# Identifying crystals of space group P-4m2 that contain carbon with a target longitudinal speed of sound

The aim is to identify, from 16 crystals of space group P-4m2 that contain carbon, a crystal whose longitudinal speed of sound equals 4.7 km/s with a tolerance of 0.2 km/s. Candidates are calculated one after another with MACE-MPA-0 in MACE 0.3.16. For each candidate, the mean nearest-neighbour distance is already available from earlier calculations and is reported below.

| candidate | mean nearest-neighbour distance (Å) |
|---|---|
| Mg2Co3Pd3C2 | 2.11 |
| Al2CS | 2.07 |
| SiC3 | 1.69 |
| ZrSnC2 | 2.19 |
| VWC2 | 1.96 |
| GePb2C | 2.46 |
| Mg2Fe3Co3C2 | 2.06 |
| WSiC2 | 1.93 |
| TaSiC2 | 1.95 |
| GeC3 | 1.72 |
| Mg2Co3Cu3C2 | 2.06 |
| Al2CO | 1.93 |
| GeSn2C | 2.36 |
| MoSiC2 | 1.92 |
| NbSnC2 | 2.15 |
| TiSi3C4 | 1.92 |

Among crystals of space group P-4m2 that contain carbon, previous calculations show that a larger mean nearest-neighbour distance generally accompanies a lower longitudinal speed of sound. The selection is informed by this correlation.

1. The initial calculation, for SiC3, returns a longitudinal speed of sound of 11.4 km/s.
2. With the value too high, a larger mean nearest-neighbour distance is sought, and GeSn2C (2.36 Å) is selected. It returns 4.3 km/s.
3. With the value too low, a smaller mean nearest-neighbour distance is sought, and ZrSnC2 (2.19 Å) is selected. It returns 4.7 km/s.

Agreement with 4.7 km/s is achieved within the tolerance, identifying this crystal as the one sought.